The task is to find the strain along [0001] under uniaxial stress at which MgZn3O4 (P3m1) has a volume per atom of 11.641 Å³, within 0.007 Å³. The runs use rigid-ion Morse in LAMMPS. The calculations can be done at -3, -2, -1 and 0 % and at no other setting.

Start at 0 %. Result: 11.735 Å³. Because stretching a crystal usually gives it more volume and the current value is too high, the next setting to try is -1 %. This yields 11.699 Å³. By a linear estimate the target lies near -2.6 %. The nearest setting available is -3 %. Result: 11.627 Å³. The results at -3 % and -1 % bracket the target. So -2 % is next. Result: 11.663 Å³. Neighbouring settings -3 % and -2 % bracket the target 11.641 Å³. Both results miss the tolerance. So no available setting works. The nearest result belongs to -3 %: 11.627 Å³. Interpolating linearly gives about -2.6 %.